Which biaxial strain in the (001) plane brings the density of Zr3Ga2 (P4/mbm) to 7.155 g/cm³, within 0.008 g/cm³, can be answered with PET-OMAD-S calculations in UPET, and that is what was done here. The calculations can only be done at -1.5, -0.75, 0, +0.75 and +1.5 %, not at values in between.

The search begins at 0 %, which gives 7.077 g/cm³. Because stretching a crystal usually lowers its density, a result that is too low points toward -1.5 %. Running that setting gives 7.155 g/cm³. That falls within the tolerance, so no further runs are needed.